Identifying, among films with (11-20) faces, a crystal with a given electron affinity

The question is which of 9 films with (11-20) faces has an electron affinity of 4.997 eV, within 0.040 eV. The electron affinity is calculated with optB88-vdW in SIESTA 5.4.2, one candidate at a time. The atomic positions and cell shapes had been optimized beforehand with PBEsol.

Values of the band gap from earlier calculations are available for all candidates and are given in the table.

| candidate | crystal structure | film | band gap (eV) |
|---|---|---|---|
| SrCa4S5(11-20) | R-3m | 6.1 Å | 1.4 |
| Ga2InAs3(11-20) | P3m1 | 4.1 Å | 1.6 |
| Zn4CdTe2Se3(11-20) | R3m | 8.3 Å | 1.9 |
| ZnSiN2(11-20) | R3m | 4.6 Å | 1.1 |
| Pb2SeS(11-20) | P3m1 | 8.4 Å | 0.9 |
| GaP(11-20) | wurtzite | 15.3 Å | 1.4 |
| Al2GaAs3(11-20) | P3m1 | 6.0 Å | 0.3 |
| AlIn2Sb2N(11-20) | P3m1 | 4.1 Å | 1.6 |
| GaInSbP(11-20) | R3m | 8.4 Å | 0.9 |

For films with (11-20) faces, earlier calculations indicate that the electron affinity is mostly smaller where the band gap is larger. The search made use of this.

A calculation for GaInSbP(11-20), the first candidate, yields 3.921 eV. This is too low, so a crystal with a smaller band gap is taken next: Al2GaAs3(11-20), with a band gap of 0.3 eV. It gives 4.989 eV. This crystal is therefore the one that was sought, and the search ended there.